# Selection among crystals that contain gallium by maximum zone-centre phonon frequency without LO shift

Which of 13 crystals that contain gallium has a maximum zone-centre phonon frequency without LO shift of 313 cm⁻¹, within 20 cm⁻¹? Candidates were calculated one after another with PBEsol in the unnamed plane-wave code. Earlier calculations provide the mean nearest-neighbour distance for every candidate, as given below.

| candidate | structure | mean nearest-neighbour distance (Å) |
|---|---|---|
| Ga3In2Sb5 | I-4m2 | 2.6933 |
| Zn2GaCuS4 | I-42m | 2.2870 |
| GaCu7 | Fm-3m | 2.5462 |
| GaInCdO4 | Imma | 2.0571 |
| GaIn4Sb5 | R3m | 2.7685 |
| AlGa3Sb4 | Amm2 | 2.6479 |
| Al2GaIn2N5 | R3m | 1.9481 |
| LiGaSeS | I2_12_12_1 | 2.3519 |
| AlGaIr2 | P4/mmm | 2.5983 |
| AlGa2In2P5 | Cm | 2.3946 |
| Y2GaInO6 | P-6m2 | 2.0577 |
| GaAlAs2 | Pmc2_1 | 2.4497 |
| LaGa2Pd2 | I4/mmm | 2.6720 |

The choice of the next candidate was based on earlier results for crystals that contain gallium, in which a larger mean nearest-neighbour distance mostly accompanies a lower maximum zone-centre phonon frequency without LO shift.

The first candidate, Al2GaIn2N5, gives a maximum zone-centre phonon frequency without LO shift of 786 cm⁻¹.

Next, AlGaIr2 was chosen for its larger mean nearest-neighbour distance of 2.5983 Å, since the previous value was too high. It yields 370 cm⁻¹.

Assuming a linear relation between the last two points, the target corresponds to a mean nearest-neighbour distance of roughly 2.6874 Å. Among the candidates left, Ga3In2Sb5 is closest at 2.6933 Å, and it yields 214 cm⁻¹.

From the last two results, a straight line meets the target at a mean nearest-neighbour distance of roughly 2.6330 Å. Among those left, AlGa3Sb4 is nearest with 2.6479 Å, and its result is 320 cm⁻¹.

The search among crystals stopped here, with the sought crystal identified after four runs.